For Zn4CdO5 (Cm), the share of Zn replaced by Mg is varied until the formation energy comes within 0.04 eV/atom of −2.18 eV/atom. All runs use PBE in CP2K 2026.2. Calculations can be run at 0, 25, 50, 75 and 100 % and at no other settings.

The search starts at 0 %. The result there is −1.32 eV/atom. The first run sat at the edge of the available settings. It came out too high. Settings on only one side are left to try. The run with 25 % gives −1.55 eV/atom. The last two points, joined by a straight line, meet the target at about 93 %. The closest setting on offer is 100 %. There the value is −2.20 eV/atom. The result meets the target within the tolerance. No further runs are needed.